Here we ask which of 13 crystals of space group I4mm comes within 4 GPa of a shear modulus of 84 GPa. Calculations with PET-OMat-S in UPET are run for one candidate after another.

Earlier calculations provide the mean nearest-neighbour distance of every candidate, as listed here.

| candidate | mean nearest-neighbour distance (Å) |
|---|---|
| Mn2Co3Ni2 | 2.468 |
| NaRhGe3 | 2.611 |
| InFeMo | 2.604 |
| Fe2Co2Pd3 | 2.557 |
| AlWMo | 2.700 |
| ZrHfZn6 | 2.765 |
| AlIn3Co2Ni2 | 2.625 |
| Ta4SeS3N4 | 2.307 |
| Cu2AuPdSn2 | 2.694 |
| Nb2V2Si4As3P | 2.558 |
| TiNb2CN2 | 2.156 |
| CoNiPtSi6 | 2.352 |
| Ti2Ta2VN5 | 2.109 |

Earlier results show that, for crystals of space group I4mm, the shear modulus is mostly lower where the mean nearest-neighbour distance is larger. This is the rule we use to pick candidates. The first candidate is AlIn3Co2Ni2, and its shear modulus comes out at 36 GPa. Too low. The next candidate should have a smaller mean nearest-neighbour distance, so we pick CoNiPtSi6, with 2.352 Å, and get 42 GPa. That is too low, so next we take a crystal with a smaller mean nearest-neighbour distance: TiNb2CN2, whose mean nearest-neighbour distance is 2.156 Å. It gives 152 GPa. A straight line through the last two results puts the target at a mean nearest-neighbour distance of about 2.277 Å. Of the candidates left, Ta4SeS3N4 comes nearest (2.307 Å), and it gives 82 GPa. This crystal matches the target of 84 GPa, so the search ends after four runs.